Calculations with PET-OMat-S in UPET 0.3.1 determine at which biaxial strain in the (001) plane the density of HfNiSi2 (Pmn2_1) reaches 8.52 g/cm³ within 0.01 g/cm³. Calculations are available only at 0, +0.75, +1.5 and +2.25 %.

We start at +2.25 %, which gives 8.38 g/cm³.

As stretching a crystal usually lowers its density and the result so far is too low, the search moves to +0.75 %, giving 8.51 g/cm³.

The target of 8.52 g/cm³ is thus met within tolerance, after two runs.